# Finding the pressure that gives InNi2Sb (Immm) the wanted mean nearest-neighbour distance

So here's the problem: for InNi2Sb (Immm), what pressure gives a mean nearest-neighbour distance of 2.709 Å, to within 0.002 Å? We'll work it out with PET-OMat-S calculations in UPET. The set of possible runs is limited to 0, 2, 4, 6 and 8 GPa.

The first run, at 0 GPa, gives 2.756 Å.

The value so far is too high. We know that pressure usually brings the atoms closer together, so the next setting should lie on the side that corrects this. That points to 2 GPa, which gives 2.744 Å.

A linear estimate from the last two points puts the target near 7.8 GPa. So we go to 8 GPa, the closest available setting, and get 2.708 Å.

So the result falls within the tolerance, and the search is finished after three runs.